## A step-by-step screen of crystals that contain magnesium for a wanted bulk modulus

Suppose we need a crystal with a bulk modulus of 24.5 GPa, within 4.0 GPa, and we have 11 crystals that contain magnesium to choose from. The bulk modulus is calculated with PET-OMat-S in UPET 0.3.1, one candidate at a time.

We can draw on earlier calculations here, since they give the mean nearest-neighbour distance of every candidate. The table that follows summarizes them.

| candidate | structure | mean nearest-neighbour distance (Å) |
|---|---|---|
| MgPb2Te2Se | P-3m1 | 3.0611 |
| MgAs2P2 | P2_1/c | 2.3799 |
| MgZnCd2S4 | Pm | 2.4428 |
| Mg5Hg | P2/m | 3.0323 |
| Mg2Ni4RhRuC2 | I4/mmm | 2.0960 |
| LiMg2 | P-3m1 | 3.0798 |
| LuMgAl3In3 | P-4m2 | 3.0476 |
| Mg4PbAs2P2 | P4/mmm | 2.6597 |
| MgHgS2 | P-4m2 | 2.5017 |
| MgTe | rock salt | 2.9861 |
| MgTiCu2O4 | P-6m2 | 2.0193 |

A helpful pattern comes from earlier results for crystals that contain magnesium: when the mean nearest-neighbour distance is larger, the bulk modulus is mostly lower. We use this to decide where to look.

A first calculation for MgAs2P2 gives 48.0 GPa. Since the result is too high, the next candidate should have a larger mean nearest-neighbour distance. MgHgS2, at 2.5017 Å, gives 52.3 GPa. The rule of thumb did not work for MgHgS2, whose result lies further from the target. The mean nearest-neighbour distance is evidently not the whole story, and we keep searching. Since the result is too high, the next candidate should have a larger mean nearest-neighbour distance. Mg4PbAs2P2, at 2.6597 Å, gives 37.7 GPa. The result is too high. Following our rule, we turn to MgTe, which has a larger mean nearest-neighbour distance of 2.9861 Å, and obtain 46.1 GPa. Contrary to the rule, MgTe takes us further from the target. Clearly the mean nearest-neighbour distance alone does not decide the outcome, so we carry on. To bring the value down toward the target, we pick a crystal with a larger mean nearest-neighbour distance, namely LiMg2 with 3.0798 Å. It yields 25.7 GPa. That is close enough to 24.5 GPa, which makes this crystal the one we wanted. We needed five runs to find it.